Finding a wanted surface energy among films that contain cadmium

The aim is to find, among 8 films that contain cadmium, one with a surface energy of 0.89 J/m² ± 0.03 J/m². Candidates are calculated one by one with MACE-MPA-0 in MACE 0.3.16. The following table gives the mean nearest-neighbour distance of every candidate. The values come from earlier calculations.

```
candidate        crystal structure   film  mean nearest-neighbour distance (Å)
ZnCdSe2(11-20)                 R3m  8.4 Å                               2.4994
CdSiN2(11-20)                  R3m  6.3 Å                               1.8268
MgZnCdO3(11-20)               P3m1  6.2 Å                               1.9971
CdSnP2(11-20)                  R3m  6.2 Å                               2.5400
CdSnSe2(110)                P4/mmm  5.8 Å                               2.7686
MgCd4Te4S(010)                  Cm  4.6 Å                               2.6641
CdSe(10-10)               wurtzite  3.8 Å                               2.6166
CdCoNiGe(110)                 P4mm  4.0 Å                               2.4957
```

Among films that contain cadmium, earlier results link a larger mean nearest-neighbour distance to a lower surface energy in most cases. We use this to choose.

The search begins with MgZnCdO3(11-20). The calculated surface energy is 1.24 J/m². Too high. Next is CdCoNiGe(110), whose mean nearest-neighbour distance is larger at 2.4957 Å. The result is 0.90 J/m². This crystal is the one that was looked for.